Goal for Fe3Ni3Pt (R3m): find the biaxial strain in the (0001) plane at which its strain normal to the plane reaches -2.045 %, within 0.100 %. We calculate this with PET-OMat-S in UPET. The available settings are limited to -2.4, -1.2, +1.2 and +2.4 %, and the answer must be sought among these.

Starting point -2.4 %, result 0.914 %.

+1.2 % is the next setting to try, since the current value is too high and a crystal that is stretched in a plane usually gets thinner across it. It comes out at -1.014 %.

A straight line through the last two runs hits the target at about +3.1 %. The nearest available setting is +2.4 %, which gives -2.032 %.

Close enough to -2.045 %, so we're done.